## Choosing the biaxial strain in the (001) plane for a wanted strain normal to the plane of HfNiGe (half-Heusler)

The strain normal to the plane of HfNiGe (half-Heusler) should come to 0.8 %, within 0.2 %. Runs with PBEsol in GPAW search for the biaxial strain in the (001) plane that gives it. Calculations can be done at -2, -1, +1 and +2 % and at no other settings.

First run at -2 %: 1.6 %. The current result is too high. This points to -1 %, because a crystal that is stretched in a plane usually gets thinner across it, and the run at -1 % gives 0.8 %. This meets the target of 0.8 % within tolerance, and no further runs are needed.